### Strain along [0001] under uniaxial stress as a control on the uniaxial stress of LaLuO3 (P3m1)

We ask at which strain along [0001] under uniaxial stress the uniaxial stress of LaLuO3 (P3m1) reaches 1.561 GPa, within 0.200 GPa, and answer this with calculations using PBE in VASP. We restrict the runs to -1.6, -0.8, +0.8 and +1.6 %, and no intermediate settings are computed.

The first run, at −0.8 %, gives −0.861 GPa. The value so far is too low. Since more stretching needs more tensile stress, the search moves to +1.6 %, which gives 1.692 GPa. This is within the tolerance of the target value, so the search ends.